# Finding the pressure that gives ScGaO3 (R3c) a target mean nearest-neighbour distance

This section searches for the pressure at which ScGaO3 (R3c) has a mean nearest-neighbour distance of 1.9629 Å, within 0.0020 Å. The runs use CHGNet 0.3.0 in the chgnet package. Results are available for 0, 2.5, 5, 7.5 and 10 GPa, and nowhere in between.

At 0 GPa, the starting run gives 1.9769 Å. So far the result is too high, and pressure usually brings the atoms closer together. This points to 2.5 GPa as the next setting. It gives 1.9703 Å. The last two runs, joined by a straight line, point to about 5.3 GPa. The nearest setting available is 5 GPa, and it gives 1.9617 Å. This is within the tolerance, so the search ends here.

For reference, the runs described above appear in the following table in the sequence in which they were performed.

```json
[
  {"pressure (GPa)": 0, "mean nearest-neighbour distance (Å)": 1.9769},
  {"pressure (GPa)": 2.5, "mean nearest-neighbour distance (Å)": 1.9703},
  {"pressure (GPa)": 5, "mean nearest-neighbour distance (Å)": 1.9617}
]
```